We search 14 crystals of space group Pm for a Debye temperature of 424.1 K, allowing 20.0 K. The Debye temperature of each candidate is computed separately with SevenNet-0 in SevenNet.

The following table gives the known mean atomic mass for all candidates.

```
candidate,mean atomic mass (u)
Sc2GaSbTe5Se,99.8
ZrTiNb2Si4,54.7
Lu3InO6,73.6
HfSi5N8,30.8
CaMg7O2F12,21.4
Al2Ga2SbP3,51.0
Ag2PdSn,110.2
CoPdSi,64.5
Lu2SiGeO7,51.1
GaIn2BAs4,76.2
AlInBiAs,106.4
SiGeSn2O8,38.8
NiCu4AgSn2,82.3
MnPb3Te2Se2,136.2
```

The choice is guided by earlier results for crystals of space group Pm: where the mean atomic mass is higher, the Debye temperature is mostly lower.

The first result, for Lu3InO6, is 329.9 K. The value is short of the target, so we pick ZrTiNb2Si4, whose mean atomic mass is lower at 54.7 u. The calculation gives 420.2 K. That meets the target of 424.1 K within the tolerance. The search ends here, after two runs.